# A screen of crystals of space group Cm by band gap

Which of 9 crystals of space group Cm has a band gap of 0.607 eV, within 0.080 eV? The band gap is calculated with LDA in GPAW, one candidate at a time.

The table below lists the formation energy of each candidate, taken from earlier calculations.

```
candidate      formation energy (eV/atom)
Ta2W2Mo2As5P                        -0.36
MgZnO2                              -2.32
Zn5CdTeSe3S2                        -0.64
Al3Ga2SbAs2P2                       -0.37
Mg6Te3SeS2                          -1.11
Li3Al2GaO6                          -2.49
Ti3Cr3S                             -0.21
ZnCd3S4                             -0.73
Cs2Pb2Br3Cl3                        -1.59
```

For crystals of space group Cm, previous results suggest a simple guide: where the formation energy is higher, the band gap is mostly smaller. The candidates are picked with this in mind. For ZnCd3S4, the first candidate, the calculated band gap is 1.053 eV. Since the result lies above the target, we turn to a crystal with a higher formation energy. This is Ta2W2Mo2As5P, at -0.36 eV/atom, and it gives 0.000 eV. A linear estimate from the last two results places the target near a formation energy of -0.57 eV/atom. The closest remaining candidate is Zn5CdTeSe3S2, at -0.64 eV/atom. It gives 0.610 eV. The search ends with this crystal, after three runs.